Calculations with PBE in SIESTA are used to find which of 8 crystals that contain niobium reaches a maximum atomic spin moment of 1.982 μB, within 0.100 μB. We go through the candidates one by one. Earlier calculations give the density of states near the Fermi level of each candidate. The table below lists these values.

\begin{tabular}{lr}
\hline
candidate & DOS within 0.2 eV of the Fermi level (states/eV per atom) \\
\hline
TiNbCN (P3m1) & 0.74 \\
NbCo (CsCl type) & 0.70 \\
HfNbCr2N2 (P4mm) & 0.42 \\
SrCaNbFeO6 (F-43m) & 0.12 \\
NbMnN (I4\_1md) & 0.67 \\
Nb3CrC2N2 (P-6m2) & 0.51 \\
TiNbCrN3 (Imm2) & 0.51 \\
NbFeSn2O6 (P4/mmm) & 0.25 \\
\hline
\end{tabular}

For crystals that contain niobium, earlier results suggest a pattern. Where the density of states near the Fermi level is higher, the maximum atomic spin moment is mostly smaller. We let this guide the search. We begin with NbFeSn2O6. Its maximum atomic spin moment comes out as 3.553 μB. That is too high, so next we pick a crystal with a higher density of states near the Fermi level: Nb3CrC2N2, at 0.51 states/eV per atom. It gives 2.113 μB. Too high. To bring the value down, we move to a higher density of states near the Fermi level. The next candidate is NbMnN with 0.67 states/eV per atom, and it gives 2.094 μB. We are above the target, so the next crystal should have a higher density of states near the Fermi level. NbCo fits, with 0.70 states/eV per atom, and gives 1.472 μB. In all, four runs were made, and none produced the crystal we were after. The rule that steered the search, read together with these results, places the wanted density of states near the Fermi level between 0.67 states/eV per atom and 0.70 states/eV per atom. No untried candidate has a value there. The closest was NbMnN, at 2.094 μB.